**Target change in volume per atom for Ba3ZrTi2O9 (Cmm2): a search over pressure**

Question: what pressure gives Ba3ZrTi2O9 (Cmm2) a change in volume per atom of −6.48 %, within 0.20 %? The runs below use PW91 as implemented in SIESTA 5.4.2. Available settings: 2.5, 5, 7.5 and 10 GPa. Calculations at other settings are not possible.

I start at 2.5 GPa and obtain −1.90 %. My first run used the setting at one end of the range, and its result came out too high. That leaves only settings on one side, so I ran 5 GPa next, which gives −3.57 %. Drawing a straight line through the last two results puts the target near 9.4 GPa. At 10 GPa, the nearest setting, I obtain −6.45 %. It matches the target of −6.48 % within the tolerance. Search complete.